This section determines the biaxial strain in the (001) plane for which FePt (P4/mmm) attains a density of states near the Fermi level of 1.16 states/eV per atom, to within 0.01 states/eV per atom, using PBEsol calculations in FLEUR. The calculations are possible at the settings -0.8, 0, +0.8 and +1.6 % and at no others.

Starting at +0.8 %, the calculation returns 1.19 states/eV per atom. The value lies above the target. Since one run alone does not indicate the direction to take, a second calculation is done at +1.6 %, which gives 1.23 states/eV per atom. Drawing a straight line through the last two runs places the target near +0.20 %. The closest setting that can be used is 0 %, and there the result is 1.15 states/eV per atom. The value now agrees with the target of 1.16 states/eV per atom within the tolerance, and the search is complete after three runs.

The runs discussed so far are summarised in the table below, which keeps the order in which they were performed.

```
strain (%)  DOS within 0.4 eV of the Fermi level (states/eV per atom)
0.8                                                              1.19
1.6                                                              1.23
0                                                                1.15
```